**Search over biaxial strain in the (100) plane for a target band gap of Mg4Si2GeSnO12 (P1)**

For Mg4Si2GeSnO12 (P1), the biaxial strain in the (100) plane was sought at which the band gap equalled 2.680 eV to within 0.010 eV. The band gap was calculated with LDA using GPAW. Before these calculations, the structures were relaxed with PBEsol. No settings other than -1, 0, +1 and +2 % could be used for the runs.

The initial setting was 0 %, for which 2.786 eV was obtained. This was higher than the target. A single result did not show in which direction to move, so the calculation was repeated at +1 %, which gave 2.716 eV. The change was in the right direction but insufficient, so the setting was moved on to +2 %, which gave 2.658 eV. The search therefore found no suitable setting. Of the two neighbouring settings +1 % and +2 %, whose results lay on either side of the target of 2.680 eV, +2 % was closer, with 2.658 eV. Linear interpolation gave an estimate of about +1.6 %.